We searched among 12 crystals of the Cu3Au type for one with a minimum optical phonon frequency of 142 cm⁻¹, within 3 cm⁻¹, calculating the minimum optical phonon frequency with MACE-MPA-0 in MACE 0.3.16 for one candidate at a time. Each candidate's mean atomic mass was known beforehand and is given in the table below.

| candidate | mean atomic mass (u) |
|---|---|
| Ti3Ag | 62.9 |
| Co3Pd | 70.8 |
| Ti3Cu | 51.8 |
| Ti3Al | 42.6 |
| Ti3Au | 85.1 |
| ZrNi3 | 66.8 |
| Ti3Hg | 86.0 |
| TaCo3 | 89.4 |
| Zn3Au | 98.3 |
| Al3Rh | 46.0 |
| TaHg3 | 195.7 |
| VRu3 | 88.5 |

Among crystals of the Cu3Au type, earlier results indicate that a higher mean atomic mass is mostly accompanied by a lower minimum optical phonon frequency. This relation was used to select the next candidate.

We began with Zn3Au, for which the calculation yields 56 cm⁻¹.

As the value lies below the target, the search continued with Ti3Al, which has a lower mean atomic mass of 42.6 u and gives 203 cm⁻¹.

Going by a linear estimate through the last two results, the target lies at a mean atomic mass near 65.7 u. Among the remaining crystals, ZrNi3 is closest with 66.8 u, and it gives 144 cm⁻¹.

This candidate is accordingly the crystal in question, which brought the search to an end.